This search concerns CdPbS2 (I4/mcm): which pressure brings its minimum direct gap to 0.208 eV, within 0.009 eV? Each run is a calculation with r2SCAN in the unnamed code. The runs are restricted to the settings 0, 1.5, 3, 4.5 and 6 GPa. Intermediate values cannot be computed.

Starting at 4.5 GPa, the result is 0.232 eV.

Since the result lies above the target and the direction is not yet known, a second run is made at 1.5 GPa, giving 0.324 eV.

The last step went the wrong way, so the next run is at 6 GPa, on the other side. It gives 0.186 eV.

The settings 4.5 GPa and 6 GPa are adjacent, and the target, 0.208 eV, falls between their results. Neither lies within the tolerance, so the search ends without a match. The nearest result is that of 6 GPa, 0.186 eV. Linear interpolation places the target at about 5.3 GPa.

A summary of the runs, in the sequence in which they were made, is given below.

| pressure (GPa) | minimum direct gap (eV) |
|---|---|
| 4.5 | 0.232 |
| 1.5 | 0.324 |
| 6 | 0.186 |